Search over biaxial strain in the (0001) plane for the target volume per atom of Zn2Cd2SeS3 (P3m1)

At which biaxial strain in the (0001) plane does the volume per atom of Zn2Cd2SeS3 (P3m1) reach 21.890 Å³, within 0.090 Å³? We answer this with PBEsol calculations in VASP. Our setup supports runs at -3, -1.5, 0, +1.5 and +3 % only.

The search begins at 0 %, with a result of 22.767 Å³. The current result is too high, and stretching a crystal usually gives it more volume. The next run therefore uses -1.5 % and yields 22.342 Å³. From a linear estimate on the last two points, the target lies at about -3.1 %. The run at the nearest setting, -3 %, gives 21.917 Å³. With the result inside the tolerance around the target of 21.890 Å³, the search finishes after three runs.